Among 14 crystals of space group Cmcm that contain oxygen, one with a bulk modulus within 5.0 GPa of 174.0 GPa is sought. Calculations are performed with MACE-MPA-0 in MACE for a single candidate at a time.

Earlier calculations provide the formation energy for every candidate, as given in the following table.

| candidate | formation energy (eV/atom) |
|---|---|
| Ti2As2O | −1.24 |
| Li4SiO4 | −2.47 |
| SrPbO3 | −1.87 |
| Hf2ZnO5 | −3.13 |
| SnSbClO2 | −1.39 |
| SrTi2PbO6 | −2.87 |
| LiTaO3 | −2.71 |
| CsAgO | −0.85 |
| Al2SiO5 | −3.00 |
| BaCaTi2O6 | −3.22 |
| CdIrO3 | −0.94 |
| MgTeO4 | −1.64 |
| BaMgSO | −2.22 |
| CaSeO4 | −1.82 |

Earlier results for crystals of space group Cmcm that contain oxygen show that those with a higher formation energy mostly have a lower bulk modulus. This guides the choice of candidates.

The search begins with LiTaO3, which gives 62.9 GPa. As the result falls short of the target, the next candidate should have a lower formation energy. BaCaTi2O6, at −3.22 eV/atom, is chosen and yields 172.2 GPa. It is thus the crystal that was sought, and the search ends here.